**Band gap as a selection criterion for crystals of space group R3**

Candidates are drawn from 13 crystals of space group R3, and for each in turn the band gap is calculated with vdW-DF-C09 in SIESTA 5.4.2. The aim is a value of 2.146 eV, within 0.100 eV. The following table gives, for each candidate, the mean nearest-neighbour distance as found in earlier calculations.

```
candidate,mean nearest-neighbour distance (Å)
Na2TaNbO6,2.02
Na2NbBiO6,2.06
NaV2HO6,1.70
KV2HO6,1.73
Ni4Si3Ge,2.38
Ti4Si3Ge,2.60
LaYScAlO6,2.01
Zn2HgO3,2.01
V2CuHO6,1.68
Ru4Si3Ge,2.41
Hf3Ge3N8,1.91
Ga2InSb3,2.70
V2AgHO6,1.70
```

Earlier results for crystals of space group R3 show that those with a larger mean nearest-neighbour distance mostly have a smaller band gap. This guides the choice of candidate.

Starting with Na2NbBiO6, one obtains 0.813 eV. The result falls short of the target. The next candidate is therefore KV2HO6, whose mean nearest-neighbour distance is smaller at 1.73 Å, and it yields 2.193 eV. That result is within the tolerance, and this crystal is therefore the one sought.